**Finding the biaxial strain in the (10-10) plane that gives NbN (WC type) a set in-plane stress**

Target: an in-plane stress of 14.21 GPa for NbN (WC type), within 2.00 GPa. Calculations with PET-OMat-S in UPET search over biaxial strain in the (10-10) plane. The search is limited to runs at -2.4, -1.2, +1.2 and +2.4 %.

At +1.2 %, the result is 8.25 GPa.

It is known that more stretching needs more tensile stress. With the current value too low, the next setting is +2.4 %, giving 15.49 GPa.

This is within tolerance of the target, 14.21 GPa, and the search ends after two runs.